We want to find the strain along [100] under uniaxial stress at which Al2GaBAs4 (Cm) has a mean nearest-neighbour distance of 2.2858 Å, allowing a tolerance of 0.0006 Å. The calculations use PBEsol in VASP. Only the settings 0, +0.8, +1.6 and +2.4 % were available for the runs.

We begin at +1.6 %, which yields 2.2823 Å. Because stretching a crystal usually moves its atoms apart, a result that is too low tells us which side of the range to try next. We therefore choose +2.4 % and obtain 2.2862 Å. This is within the tolerance of the target, so the search ends here. If the runs are interpolated, 2.2858 Å itself corresponds to roughly +2.318 %.